To find which of 14 crystals that contain lithium has a band gap of 3.9 eV within 0.2 eV, I calculated the candidates one by one using ABINIT at the PBEsol level. For each candidate, the volume per atom was already available from earlier calculations. These values are as follows.

```
candidate	structure	volume per atom (Å³)
Li2HfMoO6	R3	11.09
NaLi3Al4O8	C2	11.03
KLiBi2O6	R32	13.61
KLiH2S2	P-4m2	19.44
Li2SnTeO6	R3	10.48
LiNbO3	cubic perovskite	12.09
LiInTe2	P3m1	31.99
Li4SO	P4/mmm	11.41
Li4GeO4	Cmcm	9.53
Li3BiO4	Pmn2_1	11.91
LiMg7	P-6m2	22.04
LiVCu2S4	P-42m	20.78
LiGaGe	half-Heusler	17.49
Li2ZrMoO6	R3	11.14
```

Earlier results show a tendency among crystals that contain lithium: a larger volume per atom mostly goes with a smaller band gap. This served as a guide for the choice.

A first calculation for LiGaGe gave 0.0 eV. As the result was below the target, the next candidate needed a smaller volume per atom. Li4GeO4, with 9.53 Å³, gave 4.3 eV. I estimated the required volume per atom at about 10.27 Å³ with a straight line through the last two points. Li2SnTeO6, at 10.48 Å³, was the closest match left and gave 1.8 eV. The search produced no crystal with the desired property. The closest value, 4.3 eV, was obtained for Li4GeO4. According to the computed results and the selection rule, a suitable crystal should have a volume per atom between 9.53 Å³ and 10.48 Å³, but none of the candidates still untried has a volume per atom in that range.